**Finding the pressure that gives CdH6C2 (P2_1/c) a chosen lattice parameter c**

Using HSE06+D3(BJ) in the unnamed plane-wave code, we look for the pressure that brings the lattice parameter c of CdH6C2 (P2_1/c) to 6.80 Å, with a tolerance of 0.04 Å. The available settings are limited to 0, 2, 4 and 6 GPa.

Our first try is at 0 GPa, which gives 7.86 Å. Our current value is too high, and pressure usually shortens the lattice parameters. The search therefore moves to 4 GPa, which gives 6.88 Å. That moved toward the target without reaching it. The next run is further on, at 6 GPa, and gives 6.68 Å. The search ends without a match. The target of 6.80 Å falls between the results of the neighbouring settings 4 GPa and 6 GPa, yet both miss it by more than the tolerance. Of the two, 4 GPa comes closest with 6.88 Å. Drawing a straight line between them puts the target at about 4.8 GPa.